The question is which of 12 crystals that contain strontium has a longitudinal speed of sound of 3.5 km/s, within 0.1 km/s. To answer it, the longitudinal speed of sound is calculated with PET-OMAD-S in UPET 0.3.1, one candidate after the other.

Each candidate is listed here with its mean atomic mass, which needs no new calculation.

| candidate | mean atomic mass (u) |
|---|---|
| SrMoS4 (I4_1/a) | 51.97 |
| SrIr2 (cubic Laves) | 157.35 |
| SrAlSnH (P3m1) | 58.58 |
| SrNiF6 (R-3m) | 32.54 |
| SrPbF4 (P4/mmm) | 61.80 |
| SrCuGe3 (I4mm) | 73.81 |
| SrCaMg4Sb4 (C2/m) | 71.20 |
| SrTaO3 (cubic perovskite) | 63.31 |
| SrIn2 (P6/mmm) | 105.75 |
| Ba3SrBr2N2 (Pm) | 85.93 |
| SrCuAuGe2 (I-4m2) | 98.68 |
| Sr3VPO8 (R3m) | 36.37 |

Earlier results for crystals that contain strontium show that those with a higher mean atomic mass mostly have a lower longitudinal speed of sound. This guides the choice of candidates. The first candidate is Sr3VPO8, and its longitudinal speed of sound comes out as 5.6 km/s. To bring the value down, the search moves to a higher mean atomic mass. With 98.68 u, SrCuAuGe2 is chosen, and it gives 3.5 km/s. The result is close enough to 3.5 km/s, so this crystal is the one the search was looking for.